The task: find the share of Te replaced by Se at which CdTe (zinc blende) has a Poisson's ratio of 0.3580, to within 0.0009. We compute with LDA in VASP 6.6.1. Runs are possible at 0, 25, 50, 75 and 100 %, and at no other setting.

We start at 50 % and obtain 0.3647. That is too high, and one run does not show which way to go, so we try 0 %. It gives 0.3533. The linear estimate from the last two runs points to about 21 %. We run at 25 %, the closest available setting, and obtain 0.3583. This matches the target 0.3580 within the tolerance, so no further run is needed. The search uses three runs.